Which of 8 crystals of space group C2 has a density of 2.823 g/cm³, within 0.200 g/cm³? Candidates are calculated one at a time with PBEsol using Quantum ESPRESSO 7.5.

The mean atomic mass is already known for each candidate. It is listed below.

```
candidate    mean atomic mass (u)
Ga3In2As3N2                    69
KCuH2O2                        23
NbNiSi2Ge2                     59
La4SeSO12                      48
CdHg2Te3                      149
CuAg5As2S8                     63
Si4GeSnO12                     28
W2MoSiGe5                      95
```

For crystals of space group C2, earlier data link mean atomic mass and density. A higher mean atomic mass mostly comes with a higher density. The search follows this link.

The first crystal tried is CuAg5As2S8, with a density of 4.965 g/cm³.

This is too high. So a crystal with a lower mean atomic mass is next: Si4GeSnO12, with 28 u. It gives 3.389 g/cm³.

The value is too high. The next crystal, KCuH2O2, has a lower mean atomic mass of 23 u. The result is 2.748 g/cm³.

This crystal reaches 2.823 g/cm³ within the tolerance. The search stops here.